The task for Mg2TeSe (I-42d) is to find the biaxial strain in the (001) plane that brings its density to 3.51 g/cm³, within 0.01 g/cm³, using r2SCAN calculations in the unnamed plane-wave code. Of all possible settings, only -2.4, -1.2, 0, +1.2 and +2.4 % can be used in a run.

The search starts at 0 %, which gives 3.55 g/cm³.

Because stretching a crystal usually lowers its density, a value that is too high means stepping toward +1.2 %. Result: 3.53 g/cm³.

The target should fall at about +2.4 %, going by a straight line through the last two runs. +2.4 % is the nearest available choice and gives 3.51 g/cm³.

Close enough to 3.51 g/cm³. Done after three runs.

All runs described above are listed below in the order they were made.

| strain (%) | density (g/cm³) |
|---|---|
| 0 | 3.55 |
| 1.2 | 3.53 |
| 2.4 | 3.51 |